For InAs (zinc blende), the strain along [001] under uniaxial stress is varied until the volume per atom comes within 0.02 Å³ of 28.11 Å³, with each setting calculated in ABINIT at the PBEsol level. The available settings are limited to -2, -1, 0, +1 and +2 %, and no runs are possible at other values.

A first calculation at +2 % yields 28.41 Å³.

So far the result is too high. It is known that stretching a crystal usually gives it more volume. The search is therefore moved to +1 %, and 28.33 Å³ is obtained.

A linear estimate places the target at about -1.7 %. Since -2 % is the nearest setting available, the next run is made there, with a result of 28.10 Å³.

This result is accepted as within the tolerance, and the search is concluded.

A complete record of the runs is given in the following table, ordered as they were performed.

| strain (%) | volume per atom (Å³) |
|---|---|
| 2 | 28.41 |
| 1 | 28.33 |
| -2 | 28.10 |